# Searching among crystals that contain tin for a chosen volume per atom

To find which of 12 crystals that contain tin reaches a volume per atom of 11.4 Å³ within 0.6 Å³, candidates are calculated in turn with WC in Quantum ESPRESSO. The mean atomic mass is already known for each candidate and is listed in the following table.

```
candidate         structure  mean atomic mass (u)
Si3Sn                  P3m1                  50.7
SrSnO3     cubic perovskite                  50.9
ZrRh2Sn             Heusler                 103.9
ZrNi2Sn             Heusler                  81.8
BaSn3            Cu3Au type                 123.4
Nb3Sn            Cu3Au type                  99.4
LiMgPtSn              F-43m                  86.3
Mg2SnO4              spinel                  33.0
SnSb              rock salt                 120.2
Sc3SnC                Pm-3m                  53.1
SnO2                 P3_121                  50.2
Ca3SnO                Pm-3m                  51.0
```

In earlier results for crystals that contain tin, candidates with a higher mean atomic mass have mostly had a larger volume per atom. This is used here to narrow the choice.

1. The search starts with LiMgPtSn. Its calculated volume per atom is 16.7 Å³.
2. As the result exceeds the target, we turn to a crystal with a lower mean atomic mass, namely Sc3SnC (53.1 u), which yields 18.0 Å³.
3. The result for Sc3SnC went in the opposite direction to what the rule of thumb suggests, so the mean atomic mass is not the whole story. We go on with the search. Since the last result is too high, Mg2SnO4 is chosen next for its lower mean atomic mass of 33.0 u. The calculation gives 11.4 Å³.

That value is close enough to the target of 11.4 Å³, so this crystal is the one sought.